# Search over pressure for the electron mean free path at 300 K of Ti2AlC (P6_3/mmc)

The question was at which pressure the electron mean free path at 300 K of Ti2AlC (P6_3/mmc) reached 15.87 nm, within 0.09 nm. It was answered with PBEsol calculations in the unnamed code. Runs were available for 0, 5, 10 and 15 GPa, and only for these.

The search began at 10 GPa, which gave 17.17 nm. The value was above the target. With one run only the direction was unknown, so 0 GPa was tried next, giving 15.83 nm. This lay close enough to 15.87 nm, and the search was ended after two runs.